At which biaxial strain in the (0001) plane does the volume per atom of W2TeSe2S (P3m1) reach 20.836 Å³, within 0.040 Å³? We answer this with rev-vdW-DF2 calculations in Quantum ESPRESSO. Runs are restricted to -0.8, 0, +0.8 and +1.6 %, and no other settings can be requested.

At +1.6 %, the calculation gives 21.615 Å³.

Stretching a crystal usually gives it more volume. With the value so far too high, the search continues at 0 %, which yields 21.093 Å³.

A straight line through the last two runs reaches the target at about -0.79 %. The nearest available setting is -0.8 %, which gives 20.832 Å³.

This matches the target of 20.836 Å³ within tolerance. The search stops after three runs.